Which crystal to pick among crystals that contain silicon for a target mean nearest-neighbour distance

We looked for a crystal among 11 crystals that contain silicon whose mean nearest-neighbour distance is 1.9400 Å, within 0.0200 Å, calculating one candidate at a time using PBEsol in Quantum ESPRESSO.

The candidates are listed below together with their mean atomic mass, which was already available.

```
candidate            mean atomic mass (u)
Si4Ge3Sn (P3m1)                      56.1
LaCo2Si (R-3m)                       71.2
VSiGe (Fdd2)                         50.6
Si5GeN8 (R-3m)                       23.2
CoSi (C2/m)                          43.5
Co2NiRuSi8 (P4/mmm)                  41.9
CdIrSi3 (I4mm)                       77.8
ZrSiC2 (P6_3mc)                      35.8
Ti3Nb3Si4 (Amm2)                     53.5
Nb2Co2SiGe (P-4m2)                   67.4
ZrSiGeC (P3m1)                       51.0
```

For crystals that contain silicon, previous calculations suggest a simple rule: where the mean atomic mass is higher, the mean nearest-neighbour distance is mostly larger. The next candidate is picked accordingly. The first candidate is Nb2Co2SiGe, whose mean nearest-neighbour distance comes out at 2.4225 Å. The result lies above the target. We therefore moved to a lower mean atomic mass and tried ZrSiC2 (35.8 u), which gives 1.9496 Å. That matches the target of 1.9400 Å, and the search ends with this crystal.